Our task is to find, among 8 crystals that contain hafnium, a crystal with a maximum zone-centre phonon frequency without LO shift of 542 cm⁻¹, within 20 cm⁻¹. Each candidate is calculated in turn with PBEsol, using Quantum ESPRESSO 7.5. From earlier calculations we already know the mean nearest-neighbour distance of each candidate, as listed in the following table.

| candidate | mean nearest-neighbour distance (Å) |
|---|---|
| Hf2CN (P4/mmm) | 2.2757 |
| HfNi (Cmcm) | 2.6074 |
| MgHfB2O6 (R-3) | 1.5270 |
| Hf3CdN4 (Pm-3m) | 2.2735 |
| HfAl2Ru (F-43m) | 2.7234 |
| Zr3HfO8 (P-42m) | 2.0708 |
| Hf4CN3 (Pm-3m) | 2.2627 |
| HfInCu2 (Heusler) | 2.7297 |

For crystals that contain hafnium, earlier results suggest that the mean nearest-neighbour distance and the maximum zone-centre phonon frequency without LO shift tend to move in opposite directions: a larger mean nearest-neighbour distance mostly comes with a lower maximum zone-centre phonon frequency without LO shift. This helps us choose among the candidates.

Beginning with HfNi, we find a maximum zone-centre phonon frequency without LO shift of 229 cm⁻¹. As the last result is too low, we pick Hf3CdN4, whose mean nearest-neighbour distance of 2.2735 Å is smaller, and find 552 cm⁻¹. With this result inside the tolerance, we have found the crystal we were looking for.